### Dependence of the volume per atom of SiC (P3m1) on biaxial strain in the (0001) plane

The question is which biaxial strain in the (0001) plane brings the volume per atom of SiC (P3m1) to 9.7 Å³, within 0.1 Å³. It is answered by PBEsol calculations carried out with VASP. Runs are available at -3.6, -2.4, -1.2 and 0 % and at no intermediate or further settings.

A first run at -1.2 % results in 10.1 Å³. So far the result is too high. From physics, stretching a crystal usually gives it more volume. Accordingly, -3.6 % was run next, and it gave 9.7 Å³. Since this is close enough to 9.7 Å³, the search is complete.